We look for the pressure that brings the mean nearest-neighbour distance of Ge5Sn3 (Pm) to 2.565 Å (tolerance 0.002 Å), using vdW-DF-cx in SIESTA 5.4.2. Runs are possible only at 0, 0.5, 1 and 2 GPa.

The first try uses 2 GPa and yields 2.550 Å. The value so far is too low. Since pressure usually brings the atoms closer together, the next run uses 0.5 GPa. It gives 2.573 Å. The last two runs, joined by a straight line, point to about 1.02 GPa. The next run, at 1 GPa, the nearest available setting, gives 2.565 Å. This meets the target of 2.565 Å within the tolerance, and the search stops.